The aim is to set the shear strain between [110] and [001] so that SiGe (zinc blende) reaches a band gap of 0.358 eV, to within 0.010 eV. Calculations with PBE in FLEUR are used for this. The geometries come from an earlier relaxation with PBEsol. The available settings are 0, +1.12, +2.25 and +3.38 %. No others can be run.

A first calculation at 0 % gives 0.562 eV. Starting at an extreme setting gave a value that was too high. Only one direction is now open. The next run uses +1.12 % and returns 0.506 eV. From the last two runs, a linear estimate gives roughly +4.1 %. The closest setting we can use is +3.38 %. There the value is 0.363 eV. That lies within the tolerance. The search is complete after three runs.